### The biaxial strain in the (001) plane required for a chosen band gap in MgO (Pm-3n)

For MgO (Pm-3n), which biaxial strain in the (001) plane brings the band gap to 2.777 eV, within 0.007 eV? Each trial is a PBE calculation in VASP. The available settings are -3, -2, -1 and 0 %. There are no runs at any other setting.

We start at 0 %. That gives 2.903 eV.

Too high at an extreme setting means the search can only move one way. The next run uses -2 % and returns 2.826 eV.

A straight line through the last two runs reaches the target at about -3.3 %. The nearest available setting is -3 %, which gives 2.772 eV.

That is close enough to 2.777 eV, within the tolerance, so the search ends after three runs.